For 9 crystals of space group R-3m, an effective electron mass of 0.250 mₑ is sought, within 0.020 mₑ. One candidate at a time is calculated, using PBE in Quantum ESPRESSO 7.5. Earlier calculations give the following values of band gap for the candidates.

```
candidate,band gap (eV)
CuScO2,2.2
CsAgF2,2.0
Li4SeS,3.0
KBiO2,1.0
Y2ScAlN4,0.3
SrPbCl4,4.1
GaP,0.8
La4HfTi3O14,3.0
Al4C3,1.3
```

Among crystals of space group R-3m, a larger band gap has mostly been found together with a larger effective electron mass. The choice of candidates is guided by this. The first choice is Li4SeS, with a result of 0.392 mₑ. The value is too high. The next candidate, CuScO2, has a smaller band gap (2.2 eV). For it, 0.717 mₑ is obtained. The result for CuScO2 moved away from the target. This goes against the rule of thumb. So the band gap is not all that counts. The search is continued. With the result above the target, Y2ScAlN4 is calculated next, as its band gap of 0.3 eV is smaller. This yields 0.266 mₑ. With this crystal, the search is complete after three runs.